Finding the biaxial strain in the (001) plane that gives NbVO4 (Cmmm) a chosen volume per atom

We want to know at which biaxial strain in the (001) plane the volume per atom of NbVO4 (Cmmm) reaches 10.89 Å³, within 0.01 Å³. We answer this with PBEsol calculations in VASP 6.6.1. Runs are available at -0.5, 0, +0.5 and +1 % and at no other settings.

Starting at 0 %, we get a result of 10.77 Å³.

The value obtained so far is too low. Since stretching a crystal usually gives it more volume, the next run uses +1 %, which gives 10.89 Å³. With this result inside the tolerance, we stop after two runs.